The search covers 13 crystals of three elements, of which one with a Debye temperature of 590.0 K, to within 20.0 K, is required. Each candidate is calculated individually with PET-OMat-S in UPET.

The table below lists the volume per atom of each candidate, taken from earlier calculations.

```
candidate     structure  volume per atom (Å³)
ZrHfO4            I-4m2                 14.36
Ni2PdPt            P4mm                 13.19
Ti7NiSi8             Pm                 14.62
ZrCrN2           P4/mmm                 10.90
InBiN2             R-3m                 15.00
Al5Fe2Ni3          C2/m                 11.88
Cu3AgPt              Cm                 13.82
MgZn2Se3          I-4m2                 24.71
TiMnO4             Cmmm                 10.21
YNiBi      half-Heusler                 22.75
TaVB2              R-3m                 11.00
CoNiCu2            P4mm                 11.30
HfMoN                Pm                 13.65
```

In earlier results for crystals of three elements, the volume per atom and the Debye temperature mostly move in opposite directions, those with a larger volume per atom having a lower Debye temperature. This serves as a guide to the choice.

For InBiN2, the first candidate, the calculation yields 331.3 K.

This result is too low, so a crystal with a smaller volume per atom is taken next: TiMnO4, with a volume per atom of 10.21 Å³. It gives 642.5 K.

A straight line through the preceding two results meets the target at a volume per atom of approximately 11.02 Å³. The candidate closest to this is TaVB2, with 11.00 Å³, and it yields 578.4 K.

This identifies the crystal sought, and the search concludes after three runs.